At which share of In replaced by Tl does the density of In4CdAs4Se (R3m) come to 5.892 g/cm³, to within 0.070 g/cm³? This question is addressed through MACE-MPA-0+D3(BJ) calculations carried out in MACE 0.3.16. The runs are restricted to 0, 25, 50 and 75 %, and no other settings are available.

The initial run was made at 50 % and produced 6.368 g/cm³. This value is too high, and a single run does not show in which direction to proceed. A second run was therefore made at 75 %, giving 6.828 g/cm³. A linear estimate from the last two results places the target at about 24 %. The run was made at 25 %, the closest setting available, and yielded 5.938 g/cm³. The result is within the tolerance, so no further runs are required.